### Finding the biaxial strain in its plane at which GeSnSe4 (single layer) reaches a target film height

We sought the biaxial strain in its plane at which the film height of GeSnSe4 (single layer) reaches 3.129 Å, within 0.006 Å, using PBE calculations in VASP 6.6.1. Runs can be carried out only at -2.4, -1.2, 0, +1.2 and +2.4 %, with no intermediate settings.

Starting at -1.2 %, we obtain 3.171 Å. The result lies above the target. Because the direction of change is not yet known, a second run at 0 % was performed, which gives 3.142 Å. This moves toward the target without reaching it, and the next run, further on at +1.2 %, yields 3.113 Å. Neither 0 % nor +1.2 %, which are adjacent among the available settings, brings the result within the tolerance, even though the target of 3.129 Å lies between their results. The closest is 0 %, with 3.142 Å. On a straight line between the two results, the target would be reached at about +0.5 %.